We want to find the pressure at which CaSnO3 (R-3) has a band gap of 4.86 eV, give or take 0.02 eV. To get there, we run HSE06@PBE in GPAW. The geometries come from an earlier relaxation with PBEsol. We can only run it at 0, 3, 6, 9 and 12 GPa, so those are the settings to pick from.

First try: 12 GPa, which gives 5.17 eV. Here the first run already used the outermost setting and landed too high. With only one side left to try, we take 6 GPa, and the result is 4.97 eV. The linear estimate from the last two runs puts the target at about 2.7 GPa. At 3 GPa, the nearest option, we get 4.85 eV. So we're within the tolerance, and that ends the search.